The task is to determine at which biaxial strain in its plane the ionisation energy of HfSe2 (single layer) comes to 5.83 eV within 0.02 eV. Each run is an HSE06@PBE calculation in GPAW 26.7.0. We start from structures that had already been relaxed with PBEsol. In this exercise the calculations can be carried out only at the settings -0.8, 0, +0.8 and +1.6 %, so the answer must be chosen from among these values.

Our first run is made at 0 %, and it gives 5.87 eV. That lies too high, but with only one result we cannot yet tell which way to move. A second run at +1.6 % gives 6.04 eV. The last step went the wrong way, so we try −0.8 %, on the other side. This gives 5.77 eV. The settings −0.8 % and 0 % are neighbours among those available, and the target of 5.83 eV lies between their results, yet neither result falls within the tolerance. The closer of the two is 0 %, with 5.87 eV. A straight line drawn between the two results would reach the target at about −0.32 %.